# Choosing the pressure that gives IrSn2 (fluorite) a target lattice parameter a

At which pressure does IrSn2 (fluorite) reach a lattice parameter a of 6.335 Å, within 0.003 Å? This is answered with PBEsol calculations in VASP 6.6.1. Only the settings 0, 1, 2 and 4 GPa are available for calculation.

Starting at 0 GPa, the result is 6.349 Å.

The search has so far given a value that is too high. We used the fact that pressure usually shortens the lattice parameters to choose the next setting. That setting is 1 GPa. The result is 6.333 Å.

The deviation from 6.335 Å is within the tolerance. In total, the search took two runs.

Interpolating between the runs, the exact target of 6.335 Å lies at about 0.88 GPa.